At what share of Mg replaced by Pb does CaMgGe (half-Heusler) reach a density of states near the Fermi level of 0.49 states/eV per atom, to within 0.02 states/eV per atom? To find out, we run PBE calculations in SIESTA 5.4.2 at several settings. You can choose from 25, 50, 75 and 100 %. Other settings cannot be run.

The first run, at 100 %, gives 0.56 states/eV per atom. With the first run at the end of the range already too high, every remaining candidate lies on one side. The workflow picks 75 % and obtains 0.49 states/eV per atom. That is close enough to 0.49 states/eV per atom, and the search ends after two runs.